### Matching a wanted formation energy within a set of crystals that contain niobium

Which of 12 crystals that contain niobium has a formation energy of −0.191 eV/atom, within 0.030 eV/atom? The formation energy is calculated for one candidate at a time, with PBEsol in the unnamed plane-wave code.

For each candidate, the known mean atomic mass is shown in the table.

```
candidate	mean atomic mass (u)
HfNb2Mo3N6 (P-62m)	61
TaNbVTe6 (Cm)	121
KLiTaNbO6 (R3)	42
Nb4WMo5 (P4/mmm)	104
TiNbC2 (I4_1/amd)	41
Ta3NbC4 (I4/mmm)	85
HfTa2Nb2C5 (P-1)	79
Nb5V4W (P4/mmm)	85
Hf2Nb2CrC5 (R3m)	65
NbMoAs4 (P2/c)	81
TaNbCN (Pmm2)	75
Nb3Pd (Cmmm)	96
```

Earlier results for crystals that contain niobium show a trend. Those with a higher mean atomic mass mostly have a higher formation energy. We use this to guide the choice.

For HfNb2Mo3N6, the first candidate, the calculated formation energy is −0.959 eV/atom. The result is below the target. The next choice is Ta3NbC4, with a higher mean atomic mass of 85 u. It gives −0.673 eV/atom. Since the value is too low, we move to a higher mean atomic mass. The candidate is Nb3Pd (96 u), which gives −0.181 eV/atom. The value fits the target within the tolerance. The search ends after three runs.